## Si2GeP4 (P2_1/m): volume per atom against strain along [001] under uniaxial stress

For Si2GeP4 (P2_1/m), the volume per atom depends on the strain along [001] under uniaxial stress. Using PBE in GPAW, we search for the strain along [001] under uniaxial stress that gives 22.83 Å³, within 0.01 Å³. Consider only 0, +1.5, +3 and +4.5 %, since runs at any other setting are not possible here.

The run at 0 % returns 22.67 Å³. The current result is too low. It is known that stretching a crystal usually gives it more volume. The search therefore moves to +3 %, which gives 22.78 Å³. A linear estimate based on the last two runs gives about +4.4 %. At +4.5 %, the nearest available setting, the result is 22.83 Å³. This meets the target of 22.83 Å³ within the tolerance. The search ends after three runs.